We ask at which biaxial strain in its plane the mean nearest-neighbour distance of InS (single layer) reaches 2.5697 Å, within 0.0010 Å, and answer with PBE+D3 calculations in SIESTA. We restrict the search to 0, +0.8, +1.6 and +2.4 %, since these are the only settings at which a run is possible.

The first run, at +1.6 %, gives 2.5772 Å.

So far the result is too high. We know that stretching a crystal usually moves its atoms apart. This points us to +0.8 %, and the run there gives 2.5691 Å.

This is within the tolerance, so the search stops here.